### Tuning the volume per atom of MgSe (rock salt) by pressure

At which pressure does the volume per atom of MgSe (rock salt) come to 20.167 Å³, within 0.080 Å³? We answer this with calculations using PBEsol in CP2K. Calculations were possible only at 0, 1.5, 3, 4.5 and 6 GPa.

The search begins at 0 GPa, with a result of 21.055 Å³. The value so far is too high. Since pressure lowers the volume per atom, the next setting should lie on the side that corrects this, so we try 1.5 GPa, which gives 20.572 Å³. A straight line through the last two runs reaches the target at about 2.8 GPa. The nearest available setting is 3 GPa, which gives 20.140 Å³. Since the result now agrees with the target within the tolerance, no further runs are needed.